Finding a suitable formation energy among crystals that contain tantalum

The question addressed here is which of 10 crystals that contain tantalum reaches a formation energy of -1.31 eV/atom, allowing a deviation of 0.10 eV/atom. Candidates were calculated singly with r2SCAN in VASP 6.6.1.

Earlier calculations provide the mean nearest-neighbour distance for every candidate, as given in the following table.

```
candidate    structure  mean nearest-neighbour distance (Å)
TaNb2Ru9          Cmmm                               2.7372
Hf2TaNbWC5          Cm                               2.2255
Ta3NbAl4O16       Immm                               1.9381
Ba2TaAsO6       P4/mmm                               2.1774
Ta7Ni6            R-3m                               2.5580
TiTaO4          I4_1md                               1.9748
TaIr2MoSi2      Pmn2_1                               2.4506
Ta5Pt3Si8           Pm                               2.4794
Ta4InTe4Se4      F-43m                               2.6090
TaN             I4_1md                               2.2181
```

Earlier results for crystals that contain tantalum show that those with a larger mean nearest-neighbour distance mostly have a higher formation energy. This tendency guides the choice of the next candidate.

The first candidate is Ta5Pt3Si8, whose formation energy comes out as -0.38 eV/atom. The next candidate is Hf2TaNbWC5, selected for its smaller mean nearest-neighbour distance of 2.2255 Å, since the previous value was too high. Its result is -0.75 eV/atom. As the result exceeds the target, the search moves to a smaller mean nearest-neighbour distance. The next candidate, Ba2TaAsO6 (2.1774 Å), yields -2.71 eV/atom. Linear estimate from the last two results: a mean nearest-neighbour distance of about 2.2118 Å. The closest remaining candidate is TaN, at 2.2181 Å. It gives -1.31 eV/atom. This is the crystal that was looked for, and the search concludes after four runs.